**Debye temperature screening across crystals of space group P-4m2**

Among 11 crystals of space group P-4m2, I searched for a Debye temperature of 294 K within 10 K, running LDA in SIESTA for one candidate at a time. For reference, here is the volume per atom of every candidate, taken from earlier calculations:

| candidate | volume per atom (Å³) |
|---|---|
| ZnCuS2 | 17.77 |
| In2SbAs | 30.82 |
| Cu2BrCl | 19.63 |
| GaBP2 | 15.34 |
| CdCuO2 | 11.28 |
| GePbC2 | 14.74 |
| Al2SbAs | 25.62 |
| Ga2SbAs | 25.34 |
| B2SbAs | 15.65 |
| MgHgSe2 | 26.89 |
| LiAgGeN2 | 11.70 |

Previous results for crystals of space group P-4m2 say that a larger volume per atom mostly means a lower Debye temperature, at least within this group. The search relies on that. The first run, for GePbC2, gives 445 K. Too high, so next a crystal with a larger volume per atom: Cu2BrCl (19.63 Å³), which gives 178 K. A linear estimate through the last two runs gives about 17.51 Å³ in volume per atom. The closest candidate not yet run is ZnCuS2, at 17.77 Å³. It gives 293 K. That is close enough to 294 K to be within the tolerance, so this crystal is the one sought.